### Searching among crystals of space group Cmmm for a given volume per atom

Among 9 crystals of space group Cmmm, the aim is to find one whose volume per atom is 15.30 Å³, within 0.70 Å³. Each candidate is calculated in turn with PBE using VASP.

Below, each candidate is listed with its mean atomic mass, which is known beforehand.

| candidate | mean atomic mass (u) |
|---|---|
| BF | 15 |
| BaAl2B4 | 34 |
| CaZnBr4 | 71 |
| Mg2Ga2O3 | 34 |
| MgCdSe | 72 |
| Al5Ni | 32 |
| Sn2TeO2 | 79 |
| Li3AgB5 | 20 |
| BaTlN | 119 |

In earlier results for crystals of space group Cmmm, mean atomic mass and volume per atom have mostly risen together, a higher mean atomic mass going with a larger volume per atom. This helps decide which candidate to try. The calculation for BF, the first candidate, gives 7.65 Å³. Since the value is too low, the search turns to a higher mean atomic mass, choosing BaAl2B4 (34 u). It gives 15.11 Å³. Since the value is within the tolerance, this crystal is the answer, and no further crystals need to be checked.